Using LAK in VASP, I searched for the biaxial strain in its plane at which the calculated band gap of GeSnSeS (single layer) equals 1.54 eV to within 0.02 eV. The crystal structures were relaxed beforehand with LDA. Calculations can be carried out only at the following settings: 0, +1, +2 and +4 %.

The initial calculation at +4 % resulted in 1.80 eV. Starting from an extreme setting gave a value that was too high. With every remaining setting on one side, +1 % was tried next, and the result was 1.44 eV. A straight line through the last two runs reaches the target at about +1.8 %. The nearest available setting is +2 %, which gave 1.54 eV. With this value inside the tolerance, I stopped the search after three runs in total.

Below, each of the runs described above appears in the order in which I performed it.

```
strain (%)	band gap (eV)
4	1.80
1	1.44
2	1.54
```